Determination of the pressure that yields a target density in YCd4SbO4 (P4/mmm)

Calculations with PBE in the unnamed code are used to find the pressure at which the density of YCd4SbO4 (P4/mmm) is 7.086 g/cm³, within 0.030 g/cm³. The available runs are restricted to 0, 2.5, 5 and 7.5 GPa, and no intermediate settings can be computed.

A first calculation at 0 GPa gives 6.515 g/cm³. The current value is too low. It is known that pressure raises the density. The search therefore moves to 2.5 GPa, which yields 6.720 g/cm³. From a linear estimate based on the last two runs, the target lies at about 7.0 GPa. The next run is therefore made at 7.5 GPa, the nearest available setting, and gives 7.078 g/cm³. The target, 7.086 g/cm³, is thus reached within the tolerance after three runs.